The question is which of 8 crystals with the Heusler structure has a Fermi velocity of 5.1 ×10⁵ m/s, within 0.2 ×10⁵ m/s. I calculated the Fermi velocity for one candidate at a time, with PBE in PySCF 2.15.1. I took structures that had already been relaxed with PBEsol.

The candidates and their known mean atomic mass:

```
candidate	mean atomic mass (u)
Al2CoAg	55
FeCoPd2	82
TmInAu2	169
Al2CoAu	77
TmInAg2	125
FePd2Pt	116
Al2CoCu	44
TbZn2Ga	90
```

The choice was guided by earlier results for crystals with the Heusler structure. In those, a higher mean atomic mass mostly came with a lower Fermi velocity.

1. I started with TbZn2Ga, which gives 2.6 ×10⁵ m/s.
2. Too low, so I picked Al2CoCu, whose mean atomic mass is lower at 44 u. Its result is 5.4 ×10⁵ m/s.
3. A straight line through the last two results puts the target at a mean atomic mass of about 49 u. Al2CoAg comes nearest among those left, at 55 u. It gives 5.3 ×10⁵ m/s.

That settles it, after three runs in total.